Among 12 crystals of space group Cmmm I want to find one with a maximum atomic spin moment of 3.323 μB, within 0.100 μB. The maximum atomic spin moment is computed with WC in SIESTA for one candidate after another. For each candidate the volume per atom is already available from earlier calculations. I list them here.

```
candidate,volume per atom (Å³)
Mn3Zn4Ni,12.50
Mn3Zn4Cu,12.62
Hf3VO8,11.73
NbVO4,10.82
La3TiAl2O9,11.28
Mn3Zn4Ag,13.49
VW3O8,10.78
Ti3VO8,10.22
FeCo3,10.71
VWO4,10.49
Mn3Zn4Pt,13.32
TiTaO4,11.08
```

Among crystals of space group Cmmm, a larger volume per atom has mostly gone with a larger maximum atomic spin moment in earlier results, so I let that steer the search.

I start with Mn3Zn4Ni, whose maximum atomic spin moment comes out at 3.090 μB. That is too low, so I turn to a crystal with a larger volume per atom: Mn3Zn4Cu, at 12.62 Å³. It gives 2.945 μB. The result for Mn3Zn4Cu moved away from the target, against the rule of thumb, so the volume per atom is not all that matters. I carry on with the search. Since the value lies below the target, I choose a crystal with a larger volume per atom. This is Mn3Zn4Pt (13.32 Å³), which gives 3.270 μB. This is near enough to 3.323 μB, and I take this crystal as the one sought.